This workflow looks for the strain along [0001] under uniaxial stress that brings the mean nearest-neighbour distance of Sc5Al2N7 (R-3m) to 2.1967 Å, allowing a deviation of 0.0009 Å, and answers the question with PBE calculations in VASP 6.6.1. Runs are possible only at the following settings: -2, -1, 0, +1 and +2 %.

A first calculation at 0 % yields 2.1867 Å.

The value obtained so far is too low. Because stretching a crystal usually moves its atoms apart, the search moves to +2 %, which gives 2.1965 Å. At +2 %, the value of 2.1965 Å satisfies the target, so the search stops here after two runs.